Zn2TeS (P3m1): adjusting the shear strain between [1-100] and [11-20] to set the minimum direct gap

The task is to find the shear strain between [1-100] and [11-20] that gives Zn2TeS (P3m1) a minimum direct gap of 0.306 eV within 0.006 eV. Each run is a PBE calculation in GPAW 26.7.0. We can run the calculations at 0, +1.12, +2.25 and +3.38 % and at no other setting.

At 0 %, the first calculation gives 0.377 eV.

The first result, taken at the outermost setting, exceeded the target. The search can only move one way from there, so +1.12 % followed, giving 0.340 eV.

Linearly, the last two runs point to about +2.1 %. The nearest setting is +2.25 %, and the calculation there gives 0.303 eV.

This is close enough to 0.306 eV, and the search ends after three runs.